For 11 crystals of space group Pm, the question is which one reaches a mean nearest-neighbour distance of 2.40 Å within 0.03 Å. One candidate after another is calculated with PBEsol, using VASP.

Listed below is the mean atomic mass of each candidate, known before the search.

```
candidate,mean atomic mass (u)
Ga6Sb3AsP2,77
Zn5HgS6,60
Ca3Ag2AuSb2P,90
Ni3Au3Sn2,126
La2ScTiO6,47
Al3BiO6,39
BaTi2PbO6,54
In6Sb3As2P,103
TiCoNi2Ge4,64
NiPd3Pt2SiGe2,105
Mg3ZnGe4Te12,98
```

Guided by earlier results for crystals of space group Pm, in which a higher mean atomic mass mostly came with a larger mean nearest-neighbour distance, the search picks its candidates accordingly. For the first candidate, Zn5HgS6, the mean nearest-neighbour distance comes out as 2.33 Å. A higher mean atomic mass is needed after this low result, and Ga6Sb3AsP2, at 77 u, is calculated next, giving 2.46 Å. According to a linear estimate from the last two results, the target corresponds to a mean atomic mass of about 69 u. The nearest remaining candidate is TiCoNi2Ge4, at 64 u, which yields 2.38 Å. In total three runs were needed to find the crystal that was looked for.